This search looks for the biaxial strain in the (11-20) plane at which the band gap of SiO2 (P6_222) equals 5.58 eV, to within 0.01 eV. All runs are done with PBE in VASP. Runs can only be done at -0.8, 0, +0.8 and +1.6 %.

At +1.6 %, the first value is 5.40 eV. The first result, from a setting at the edge of the range, falls short of the target. What is left lies on one side of that setting. The run with 0 % follows, and its result is 5.54 eV. Drawing a straight line through the last two results puts the target near -0.46 %. The next run is at -0.8 %, the nearest setting available, and gives 5.58 eV. This result is close enough to the target, so no further run is needed.

The table below lists every run described above, in the order in which it was made.

```
strain (%)  band gap (eV)
1.6                  5.40
0                    5.54
-0.8                 5.58
```